Search over pressure for a target mean nearest-neighbour distance of V2ZnO6 (C2/m)

The aim is a mean nearest-neighbour distance of 1.742 Å for V2ZnO6 (C2/m), within 0.001 Å, and the pressure needed for it is determined by calculation (r2SCAN, VASP 6.6.1). The choice of setting is confined to 0, 2, 4, 6 and 8 GPa, as runs cannot be performed anywhere else.

A first run was made at 0 GPa, giving 1.746 Å. Because pressure usually brings the atoms closer together, a value that is too high indicates on which side the next setting should lie. The run is therefore made with 2 GPa. It gives 1.745 Å. According to a straight line through the last two points, the target lies at about 8.0 GPa. A run at the nearest setting, 8 GPa, yielded 1.738 Å. The linear estimate based on the last two runs is about 4.6 GPa. Since 4 GPa is the nearest available setting, it was chosen, giving 1.742 Å. The tolerance is met, so the search is ended here.